We want to find the strain along [001] under uniaxial stress at which NbWO4 (Cmmm) has a density of 8.29 g/cm³, to within 0.01 g/cm³. The calculations are done with PET-OMAD-S in UPET. Each run must use one of the settings 0, +0.75, +1.5 and +2.25 %. Other settings are not available.

At +1.5 %, the first calculation gives 8.27 g/cm³.

Known from physics: stretching a crystal usually lowers its density. With the current value too low, the search moves to 0 % and obtains 8.33 g/cm³.

The last two runs, joined by a straight line, point to roughly +1.00 %. At +0.75 %, the nearest setting available, the result is 8.30 g/cm³.

That is close enough to the target, and no further run is needed.

Below, the runs described in this section are listed in the order in which they were done.

| strain (%) | density (g/cm³) |
|---|---|
| 1.5 | 8.27 |
| 0 | 8.33 |
| 0.75 | 8.30 |